# Finding the pressure that gives Mg2ZnCdS4 (P4mm) the wanted density

The question here is at which pressure the density of Mg2ZnCdS4 (P4mm) reaches 4.304 g/cm³, within 0.010 g/cm³. I answer it with calculations using PBEsol in VASP. Runs are possible only at the following settings: 0, 1.5, 3 and 4.5 GPa.

First run: at 4.5 GPa, the value is 4.363 g/cm³. So far the result is too high. It is known that pressure raises the density. That points to 3 GPa as the next setting, and it gives 4.298 g/cm³. The result is within the tolerance, so no further runs are needed. The search took two runs in total.